## Finding a crystal with a chosen ionisation energy among films with (11-20) faces that contain arsenic

I searched 8 films with (11-20) faces that contain arsenic for an ionisation energy of 5.24 eV, allowing 0.04 eV either way, calculating one candidate at a time with PBE in GPAW. All structures come from an earlier relaxation with r2SCAN, and I used them as they were. From earlier calculations I already have the band gap of every candidate. They are listed here:

```
candidate	crystal structure	film	band gap (eV)
PbSbAsO6(11-20)	P312	10.4 Å	2.574
KSn2AsBr2(11-20)	P-6m2	8.3 Å	0.626
Al2GaAs3(11-20)	P3m1	8.0 Å	1.171
Al3AsPN(11-20)	P3m1	7.3 Å	1.313
Al2InAs3(11-20)	P3m1	8.2 Å	1.225
AlGaBAs3(11-20)	P3m1	5.8 Å	0.340
BaAgAs(11-20)	P6_3/mmc	9.0 Å	0.419
AlGaInAs3(11-20)	P3m1	4.1 Å	1.812
```

Among films with (11-20) faces that contain arsenic, the earlier calculations mostly pair a larger band gap with a higher ionisation energy. I applied this rule only to films with (11-20) faces that contain arsenic when choosing the next candidate.

I started with Al2GaAs3(11-20), whose ionisation energy came out as 5.12 eV. Too low. I picked Al2InAs3(11-20) next, with a larger band gap of 1.225 eV, and obtained 5.22 eV. The value is close enough to 5.24 eV, so this crystal is the one I wanted, found after two runs.